The task is to find a crystal with an electron affinity of 1.9 eV, within 0.1 eV. There are 9 single layers to choose from. We calculate them one by one with PBE0@PBE in GPAW. Before these calculations, all structures had been relaxed with PBE+D3(BJ).

The table shows the band gap for each candidate. These values come from earlier calculations.

| candidate | band gap (eV) |
|---|---|
| YIO | 5.31 |
| LiBiBr2Cl2 | 4.60 |
| ZrHfS4 | 2.75 |
| BiSbI6 | 3.61 |
| Sn2BrN | 1.45 |
| Bi2Te2Se | 1.96 |
| Bi4Te2Se3S | 1.86 |
| MgCdI4 | 3.98 |
| IO3 | 4.14 |

Among single layers, a larger band gap mostly goes with a smaller electron affinity. Earlier results show this. It guides our choice. The first candidate is Bi2Te2Se. Its electron affinity comes out as 4.0 eV. The value is above the target. Next comes LiBiBr2Cl2, whose band gap is larger at 4.60 eV. The result is 3.1 eV. This lies above the target. So we move to a larger band gap. YIO has 5.31 eV and gives 1.9 eV. The result is close enough to 1.9 eV, and the search stops here.